A target minimum direct gap among crystals of space group P4/mmm

Among 15 crystals of space group P4/mmm, we look for one whose minimum direct gap is 4.2 eV, to within 0.2 eV. Each candidate is calculated in turn with HSE06@PBE, using GPAW 26.7.0. All crystal structures were first relaxed with a different method, namely PBE, and then used in these calculations.

The mean atomic mass is already known for all candidates. It is listed in the following table.

```
candidate,mean atomic mass (u)
HfSn2Pb3O9,79
ZrSn2PbO6,63
CaF2,26
KLaZr2O6,46
Ba3CdP2O,86
LuBi2ClO4,87
KAgBr2,77
Na6IClO2,33
NbGaPb2O6,67
HfSnO4,60
SnPbB12,33
Ca2TaInO6,47
Ba3ZnP2Se,88
Sr2NbAlO6,39
NaSnIBr2,86
```

Among crystals of space group P4/mmm, a higher mean atomic mass has mostly gone together with a smaller minimum direct gap in earlier results, and the search makes use of this.

The search starts with KLaZr2O6. Its minimum direct gap is 5.1 eV. Too high. Following the rule of thumb, we choose HfSnO4, whose mean atomic mass of 60 u is higher, and find 2.3 eV. A straight line through the last two results puts the target at a mean atomic mass of about 50 u. Of the remaining candidates, Ca2TaInO6 comes nearest, at 47 u, and it gives 4.6 eV. The search therefore finishes without finding the crystal it was meant to find. From the values obtained and the rule behind the choice of candidates, one expects that crystal to have a mean atomic mass in the range from 47 u to 60 u. The candidates still untried all lie outside this range. The closest value seen so far is 4.6 eV, obtained for Ca2TaInO6.